A screen of crystals that contain zinc by band gap

Which of 14 crystals that contain zinc reaches a band gap of 2.47 eV, to within 0.20 eV? Candidates are calculated in turn with HSE06 in VASP. The crystal structures had been relaxed beforehand with PBEsol.

Each candidate comes with a known mean atomic mass, listed here.

\begin{tabular}{lrr}
\hline
candidate & structure & mean atomic mass (u) \\
\hline
ZnSnAsP & P3m1 & 72.50 \\
ZnHgSe2O8 & Pm & 45.99 \\
ZnPd3 & Cmmm & 96.16 \\
ZnO & wurtzite & 40.69 \\
Zn4CdS5 & I-4m2 & 53.42 \\
MgHf2ZnAl8N12 & Cm & 34.61 \\
MgZnSiO4 & Imma & 25.97 \\
ZnAlAsS & R3m & 49.84 \\
MgZnSe2 & P3m1 & 61.91 \\
ZnHgSnSe4 & I-4 & 100.08 \\
CdZnS2 & P-4m2 & 60.48 \\
ZnPbSe2 & P3m1 & 107.63 \\
Zn4Te3S & Cm & 84.55 \\
MgZnAsF & P-6m2 & 45.90 \\
\hline
\end{tabular}

Among crystals that contain zinc, a higher mean atomic mass mostly goes with a smaller band gap, according to earlier results. The search uses this trend to pick the next candidate.

The first candidate is Zn4Te3S, with a band gap of 1.63 eV. A value that is too low calls for a lower mean atomic mass, so ZnSnAsP, whose mean atomic mass is 72.50 u, is calculated next, giving 0.57 eV. Contrary to the rule of thumb, ZnSnAsP takes the value further from the target, which shows that the mean atomic mass alone does not decide it. The search goes on. Since the result falls short of the target, the next choice is MgZnAsF, whose mean atomic mass of 45.90 u is lower. It yields 0.79 eV. This is too low, so a crystal with a lower mean atomic mass is next: MgZnSiO4, with 25.97 u. It gives 5.12 eV. Joining the last two points by a straight line gives about 38.17 u as the mean atomic mass for the target. Among those left, ZnO at 40.69 u is nearest, with a result of 2.51 eV. The search therefore ends here, with this crystal as the one sought.